Locating a target elastic constant C12 among crystals of space group P-3m1

Which of 10 crystals of space group P-3m1 reaches an elastic constant C12 of 115 GPa, within 6 GPa? Each candidate is calculated in turn with CHGNet 0.3.0 in the chgnet package. Earlier calculations supply the volume per atom of the candidates, which the table below collects.

<table>
<tr><th>candidate</th><th>volume per atom (Å³)</th></tr>
<tr><td>CsK2ScV2O8</td><td>17.0</td></tr>
<tr><td>NaCrS2</td><td>18.1</td></tr>
<tr><td>MnNi2O3</td><td>10.1</td></tr>
<tr><td>BaCd2P2</td><td>26.4</td></tr>
<tr><td>MgBe2As2</td><td>16.2</td></tr>
<tr><td>Gd2O3</td><td>14.5</td></tr>
<tr><td>K2SnF6</td><td>16.8</td></tr>
<tr><td>BaCd2Sb2</td><td>33.7</td></tr>
<tr><td>Lu2O3</td><td>12.7</td></tr>
<tr><td>Cs2SnF6</td><td>21.1</td></tr>
</table>

Among crystals of space group P-3m1, a larger volume per atom has mostly come with a lower elastic constant C12 in earlier results, which guides the selection. For Lu2O3, the first candidate, the elastic constant C12 comes out as 174 GPa. Since the result lies above the target, the next candidate should have a larger volume per atom. The choice is Cs2SnF6 (21.1 Å³), giving 15 GPa. A linear estimate from the last two results places the target near a volume per atom of 15.8 Å³. The closest remaining candidate is MgBe2As2 (16.2 Å³), which gives 67 GPa. The result is too low, which points to a smaller volume per atom. The next candidate is therefore Gd2O3, with a volume per atom of 14.5 Å³, and it gives 156 GPa. The results so far, together with the rule that guided the search, place the volume per atom of the wanted crystal between 14.5 Å³ and 16.2 Å³, yet no untried candidate falls in that interval. The closest result, 156 GPa, belongs to Gd2O3, and the search ends here after four runs.